**Which of the crystals that contain molybdenum has the wanted Debye temperature**

Problem: which of 13 crystals that contain molybdenum has a Debye temperature of 521.5 K, to within 20.0 K? We calculate the Debye temperature with PET-OMat-S in UPET, one candidate at a time.

The mean nearest-neighbour distance of every candidate is already known from previous calculations. The values are collected here:

```
candidate,structure,mean nearest-neighbour distance (Å)
AgMo,P4/mmm,2.665
Al3Mo3SiGe2,C2,2.604
AlMo3,Fm-3m,2.721
NiMoGe4,R-3m,2.500
NbMo3N4,P2/m,2.182
WMo6,Fmmm,2.737
VMoB2,Amm2,2.051
TaW12Mo,P-1,2.750
Cr2WMoN4,Cm,2.075
VMoSi2Ge2,Aem2,2.616
Al4Ir2Ru2Mo,P3m1,2.509
W2MoO9,P4/mmm,1.920
NbWMo2Si2C2,P3m1,2.302
```

Earlier results for crystals that contain molybdenum show that those with a larger mean nearest-neighbour distance mostly have a lower Debye temperature. We use this to decide which candidate to try next.

1. Starting with AlMo3, we find a Debye temperature of 343.5 K.
2. The result is below target, so Al4Ir2Ru2Mo, with a smaller mean nearest-neighbour distance of 2.509 Å, is next. It gives 238.0 K.
3. The value for Al4Ir2Ru2Mo departs from the target, contrary to the guide. The mean nearest-neighbour distance is evidently not the only thing that matters, so we keep searching. As the value falls short of the target, the next candidate is chosen with a smaller mean nearest-neighbour distance. This is Cr2WMoN4 (2.075 Å), which yields 690.9 K.
4. Drawing a straight line through the last two results, we expect the target at a mean nearest-neighbour distance of roughly 2.237 Å. We take NbMo3N4 (2.182 Å) and obtain 731.8 K.
5. Here the trend breaks down: NbMo3N4 ends up further from the target. We keep in mind that the mean nearest-neighbour distance is only a rough guide and continue. With the value too high, NiMoGe4 is chosen next for its larger mean nearest-neighbour distance of 2.500 Å. Its result is 272.1 K.
6. Fitting a straight line to the last two results points to a mean nearest-neighbour distance of about 2.327 Å. The nearest candidate left is NbWMo2Si2C2 with 2.302 Å, and we find 512.1 K.

This crystal matches the target of 521.5 K, and the search ends after six runs.